# Finding the share of Ga replaced by In that gives AlGa3AsP3 (R3m) a chosen lattice parameter c

We look for the share of Ga replaced by In at which the lattice parameter c of AlGa3AsP3 (R3m) reaches 12.8939 Å within 0.0400 Å, and answer this with LDA calculations in SIESTA. The available settings are 0, 33.3, 66.7, 83.3 and 100 %, and no others.

We start at 66.7 % and obtain 13.4199 Å.

The result exceeds the target, but one run alone does not indicate the direction. A second run at 100 % gives 13.6473 Å.

The result moves away from the target. A run on the other side, at 0 %, gives 12.8710 Å.

The result meets the target within the tolerance, and the search stops after three runs.

The runs, interpolated, give about 2.8 % for exactly 12.8939 Å.